The aim is to find, among 9 films that contain oxygen, one whose electron affinity is 1.74 eV within 0.20 eV. Candidates are done one at a time, with HSE06@PBE in GPAW 26.7.0. All calculations start from structures relaxed with PBE. The band gap of each candidate is known from earlier calculations. The table lists it.

\begin{tabular}{lrrr}
\hline
candidate & crystal structure & film & band gap (eV) \\
\hline
ZnBeO2(110) & I-42d & 4.6 Å & 4.39 \\
SiGeO4(100) & Cmmm & 12.3 Å & 4.45 \\
SnO2(0001) & P3\_121 & 12.8 Å & 2.98 \\
Y2O3(11-20) & P-3m1 & 11.0 Å & 4.23 \\
ZrHfO4(110) & I4\_1/a & 7.2 Å & 5.51 \\
TaNO(001) & P2\_1/c & 5.1 Å & 3.06 \\
LiSiNO(100) & Pca2\_1 & 7.9 Å & 4.93 \\
MgSiO3(001) & – & 7 Å, O at the surface & 5.04 \\
HfGeO4(010) & Cmmm & 10.0 Å & 2.54 \\
\hline
\end{tabular}

Earlier results for films that contain oxygen show that a larger band gap mostly goes with a smaller electron affinity. This guides the choice among the candidates.

First comes SnO2(0001), with an electron affinity of 5.82 eV. The result lies above the target. Next is ZrHfO4(110), with a larger band gap of 5.51 eV. It gives 1.65 eV. This is the crystal that was sought. The search ends.